## Finding the biaxial strain in the (001) plane that gives GaAl3N4 (P-43m) the wanted volume per atom

Goal: find the biaxial strain in the (001) plane at which the volume per atom of GaAl3N4 (P-43m) is 10.87 Å³, give or take 0.02 Å³. The calculations are done with PBE in GPAW 26.7.0. Only a fixed set of settings is available for runs, namely -3, -2, -1 and 0 %.

At 0 %, the first calculation gives 11.08 Å³. We know that stretching a crystal usually gives it more volume. With the current value too high, that points toward −1 %, which comes out at 10.97 Å³. A linear estimate from the last two runs gives about −1.9 %. The nearest setting we can use is −2 %, and it gives 10.86 Å³. With that, the result is inside the tolerance and no further runs are needed.